Which pressure gives Al4GeC2 (R3m) the lattice parameter a we want

The question is at which pressure the lattice parameter a of Al4GeC2 (R3m) reaches 3.2167 Å, within 0.0020 Å. I answer it with PET-OMAD-S calculations in UPET 0.3.1. I can run the calculations at 0, 1.5, 3 and 6 GPa and at no other settings.

My first run is at 1.5 GPa. It gives 3.2081 Å.

So far the value comes out too low. I choose 0 GPa next because pressure usually shortens the lattice parameters, and it gives 3.2175 Å. That is within the tolerance, and the search stops here.